## Crystals that contain tantalum and their densities: finding the one we needed

The question was which of 16 crystals that contain tantalum had a density of 8.528 g/cm³, within 0.300 g/cm³. We calculated the density one candidate at a time, with PET-OMat-S in UPET. The mean atomic mass of every candidate was already known and was listed as follows.

```
candidate   structure  mean atomic mass (u)
TiTaNbN3         P3m1                    61
Ta3NbO10           Pm                    57
Ta5NbC2N4          Cm                    90
Ta2NbCr3C6       Pmmm                    57
ZrTaSiC           R3m                    78
Hf5TaN6          P2/m                    96
TaVCo2         P4/mmm                    87
TiTaVN3          Imm2                    54
TaNbVN3            P3                    61
Sc2TaNbN4        P3m1                    52
TiTa2NbO8        Pmmm                    53
HfTa5N6         P-6m2                    97
HfTaC2           R-3m                    96
HfTaNbVO8        Cmm2                    53
TaAl6W          P-6m2                    66
TaNbVSi6           P2                    55
```

Earlier results for crystals that contain tantalum showed that those with a higher mean atomic mass mostly had a higher density. We used that to guide the choice.

First up was Ta3NbO10. Its density was 6.641 g/cm³. With the result below the target, we chose TaAl6W, which had a higher mean atomic mass at 66 u, and got 6.898 g/cm³. The value was too low. Next came ZrTaSiC, a crystal with a higher mean atomic mass (78 u), and it gave 8.561 g/cm³. That matched the target of 8.528 g/cm³, and the search ended after three runs.